This entry searches 12 crystals of space group F-43m that contain palladium for one with a minimum optical phonon frequency of 135.7 cm⁻¹, allowing 5.0 cm⁻¹. I calculate candidates in turn with PET-OMAD-S, using UPET. Earlier calculations already give the mean nearest-neighbour distance for every candidate. These values are collected in the following table.

```
candidate  mean nearest-neighbour distance (Å)
LiMgPdSn                                  2.78
AgPd2Sn                                   2.77
ScZnAlPd                                  2.73
MgCuPdSn                                  2.75
Be5Pd                                     2.23
Li2PdSb                                   2.73
LiMgCdPd                                  2.78
Li2AlPd                                   2.61
Li2InPd                                   2.73
LiPdRhBi                                  2.75
MgAgPdSn                                  2.83
Li2GaPd                                   2.60
```

Earlier results for crystals of space group F-43m that contain palladium show that those with a larger mean nearest-neighbour distance mostly have a lower minimum optical phonon frequency. This guides the choice of the next candidate. MgCuPdSn is calculated first and gives 89.0 cm⁻¹. Too low, so I pick Li2AlPd, whose mean nearest-neighbour distance is smaller at 2.61 Å. Its result is 204.7 cm⁻¹. The result is above the target. I turn to a crystal with a larger mean nearest-neighbour distance, Li2PdSb (2.73 Å), which gives 135.4 cm⁻¹. This is the crystal that was looked for, so the search ends here.